# The biaxial strain in the (001) plane that gives Cu3Sn (Pmmn) a chosen density

Runs with MACE-MPA-0 in MACE search for the biaxial strain in the (001) plane that brings the density of Cu3Sn (Pmmn) to 8.989 g/cm³, within 0.010 g/cm³. Runs are possible only at -1.6, -0.8, 0, +0.8 and +1.6 %.

A first calculation at 0 % returns 8.901 g/cm³. Current value: too low. It is known that stretching a crystal usually lowers its density. Accordingly, -1.6 % comes next and gives 8.994 g/cm³.

This lies within the tolerance. Done in two runs. Interpolation between the runs puts exactly 8.989 g/cm³ at roughly -1.514 %.